Debye temperature of crystals that contain zirconium: selection of a candidate

The aim is to find which of 13 crystals that contain zirconium has a Debye temperature of 466.5 K, within 10.0 K. The Debye temperature is calculated for one candidate at a time with MACE-MPA-0 in MACE.

The mean atomic mass of each candidate is already known and is listed below.

```
candidate            mean atomic mass (u)
Zr3Al (Cu3Au type)                   75.2
La4ZrHf2O12 (R-3)                    62.9
ZrTaIr2Si2 (Pmn2_1)                 118.8
ZrNbO4 (P2_1)                        41.4
ZrHf2NbO8 (Cmmm)                     55.8
ZrHfO4 (I-4m2)                       55.6
ZrHf3N4 (Pm-3m)                      85.3
ZrHf2SnO8 (C2/m)                     57.9
ZrNbSiN (R3m)                        56.6
ZrHfTiNbO8 (Pmmm)                    44.9
ZrGe2SnO8 (C222)                     40.3
Zr2BC (P4/mmm)                       51.3
ZrGe3O8 (Cmmm)                       36.4
```

The choice was guided by earlier results for crystals that contain zirconium, in which a higher mean atomic mass mostly comes with a lower Debye temperature.

Starting with ZrNbO4, the calculated Debye temperature is 508.3 K.

Too high a value calls for a higher mean atomic mass. The next candidate, Zr2BC with 51.3 u, gives 629.4 K.

For Zr2BC, the result moved away from the target despite the rule of thumb. This indicates that mean atomic mass alone is not decisive. Since the value is too high, the next candidate should have a higher mean atomic mass. ZrHf3N4 (85.3 u) is chosen and gives 472.7 K.

This crystal is therefore the one that was looked for.